For Sn (diamond), the share of Sn replaced by Ge giving a Debye temperature of 319.93 K, to within 5.00 K, was sought through a series of calculations with PBE in the unnamed code. Calculations could be carried out only at 0, 12.5, 62.5, 87.5 and 100 %.

The search began at 100 %, where the calculation gave 332.31 K. The value from the first run was too high, and that run had already used a setting at the limit of the range. This left settings on one side only. The run with 62.5 % gave 261.10 K. The target lay between the results at 62.5 % and 100 %, so 87.5 %, between the two, was tried next. It gave 305.56 K. 87.5 % and 100 % were neighbouring settings, and the target of 319.93 K lay between their results, but neither result was within the tolerance. The closer one came from 100 %, with 332.31 K. A straight line between the two results reached 319.93 K at about 94 %.